For BiIO (P4/nmm), the biaxial strain in the (001) plane is sought at which the density equals 7.968 g/cm³ to within 0.010 g/cm³. The runs use r2SCAN+D3(BJ) in VASP 6.6.1. Calculations can be done at -0.8, 0, +0.8 and +1.6 % and at no other setting.

A first calculation at 0 % yields 7.945 g/cm³.

It is known that stretching a crystal usually lowers its density. With the current value too low, the search continues at −0.8 %, which yields 8.002 g/cm³.

The neighbouring settings −0.8 % and 0 % give results on either side of 7.968 g/cm³, but neither lies within the tolerance. The closer of the two is 0 %, with 7.945 g/cm³. A straight line between the two results reaches 7.968 g/cm³ at about −0.32 %.